Goal: find one of 11 crystals that contain lead with an effective electron mass of 0.518 mₑ, within 0.010 mₑ. Candidates are calculated one by one with GLLB-SC in GPAW 26.7.0. Before these calculations, all structures had been relaxed with rev-vdW-DF2. For each candidate, the minimum direct gap is known from earlier calculations. The table shows these values.

| candidate | minimum direct gap (eV) |
|---|---|
| ZnPbSe2 (P3m1) | 1.6 |
| PbSe (Cmcm) | 1.6 |
| CdPbO2 (P4mm) | 3.6 |
| Pb2AsI (Amm2) | 0.9 |
| Sn2Pb2Se3S (Pm) | 1.6 |
| Sn3PbO4 (Cm) | 2.7 |
| Ge2Pb2TeSe3 (Pm) | 1.0 |
| ZnPbO2 (P4mm) | 3.6 |
| MgPb3O4 (I4mm) | 4.2 |
| Pb2SO (P-4m2) | 1.3 |
| SrPbAsI (R3m) | 2.5 |

The search relies on a rule for crystals that contain lead. From earlier results, those with a larger minimum direct gap mostly show a larger effective electron mass.

Candidate 1 is Sn2Pb2Se3S, with a result of 0.216 mₑ. Too low. We pick a candidate with a larger minimum direct gap, MgPb3O4 (4.2 eV). The result is 0.511 mₑ. This crystal is the match. The search took two runs.